To identify a crystal with a Debye temperature of 141.69 K (tolerance 6.00 K) among 13 crystals that contain bismuth, PBE+D3(BJ) calculations were run in CP2K for one candidate at a time. The search was guided by the known mean atomic mass of each candidate, given in the table below.

| candidate | structure | mean atomic mass (u) |
|---|---|---|
| Bi2SeO2 | I4/mmm | 105.79 |
| Sr3BiN | Pm-3m | 97.17 |
| CsBiO2 | R-3m | 93.47 |
| Bi2TeO2 | I4/mmm | 115.51 |
| KBiO2 | R-3m | 70.02 |
| KBiO3 | cubic perovskite | 59.21 |
| InBi | zinc blende | 161.90 |
| Sr3BiP | Pm-3m | 100.56 |
| AlInBi2 | P3m1 | 139.94 |
| Ga2In2Bi3As | R3m | 133.87 |
| Al4BiSb3 | Pmm2 | 85.27 |
| Sr3BiAs | Pm-3m | 109.35 |
| RbBiO2 | R-3m | 81.61 |

Earlier results for crystals that contain bismuth had shown a tendency for those with a higher mean atomic mass to have a lower Debye temperature, and the search made use of this.

1. A first calculation for Ga2In2Bi3As yielded a Debye temperature of 157.98 K.
2. Since the value exceeded the target, the next candidate had a higher mean atomic mass. This was AlInBi2 (139.94 u), which gave 165.27 K.
3. The result for AlInBi2 moved away from the target, against the rule of thumb, so the mean atomic mass did not determine the outcome by itself. The search continued. As the last result was too high, the search moved to a higher mean atomic mass and took InBi (161.90 u), giving 139.78 K.

This value agreed with the target of 141.69 K within the tolerance, and the crystal was taken as the one sought.